Runs with PBEsol in Quantum ESPRESSO 7.5 are to find the biaxial strain in the (0001) plane at which the elastic constant C11 of ZnSiN2 (P3m1) is 355.0 GPa, within 3.0 GPa. Choice of setting is restricted to -2, -1, 0, +1 and +2 %.

Beginning at −1 %: 339.0 GPa. The value is below target. One run does not show which way to go, so 0 % is tried next, giving 321.7 GPa. A straight line through the last two results points to about −1.9 %. −2 % is the nearest setting and gives 356.8 GPa. That meets the target of 355.0 GPa within tolerance after three runs. Search complete.

The table lists each run in sequence.

| strain (%) | C11 (GPa) |
|---|---|
| −1 | 339.0 |
| 0 | 321.7 |
| −2 | 356.8 |